The aim is to find, among 13 films with (100) faces that contain oxygen, one with an electron affinity of 2.1 eV, within 0.2 eV. Candidates are calculated one after the other with LDA in CP2K.

Earlier calculations give the band gap of each candidate:

| candidate | crystal structure | film | band gap (eV) |
|---|---|---|---|
| MgZnGe3O8(100) | – | 10 Å, Zn at the surface | 3.20 |
| SiGeO4(100) | P-42_1m | 6.5 Å | 3.24 |
| LaAlO3(100) | I4/mcm | 5.4 Å | 3.73 |
| ZrO2(100) | P4_2/nmc | 3.6 Å | 3.48 |
| TiO2(100) | Pbcn | 9.1 Å | 2.40 |
| SnSiO4(100) | Pmn2_1 | 5.9 Å | 1.58 |
| CaSO4(100) | Cmcm | 10.5 Å | 5.66 |
| Al2O3(100) | C2/m | 11.6 Å | 4.60 |
| Ga2O3(100) | C2/m | 12.1 Å | 2.19 |
| BiPO4(100) | Cmcm | 10.5 Å | 2.99 |
| Si3S2O4(100) | – | 8 Å, S at the surface | 4.73 |
| HgSO4(100) | Pmn2_1 | 6.6 Å | 1.61 |
| BSbO4(100) | I-4 | 12.0 Å | 2.37 |

Earlier results for films with (100) faces that contain oxygen show that those with a larger band gap mostly have a smaller electron affinity. This guides the choice of candidates.

The first candidate is HgSO4(100). Its electron affinity comes out as 6.1 eV. This is too high, so the next candidate has a larger band gap: Al2O3(100), with 4.60 eV. It gives 2.6 eV. The last two results define a straight line that reaches the target at a band gap of about 5.03 eV. The next candidate, Si3S2O4(100) (4.73 eV), gives 2.0 eV. This matches 2.1 eV within the tolerance. The search ends here.